For Al2Ga2SiO8 (Cm), which biaxial strain in the (001) plane gives a minimum direct gap of 3.274 eV? Within 0.020 eV is close enough. Calculations with PBEsol in VASP will tell. Runs are only possible at -0.75, 0, +0.75 and +1.5 %.

Run one, at +1.5 %, returns 3.167 eV. The first setting was the outermost one available. Its value was too low. So the remaining choices all lie on one side. We try +0.75 % next and obtain 3.275 eV. The target is met, so the search finishes.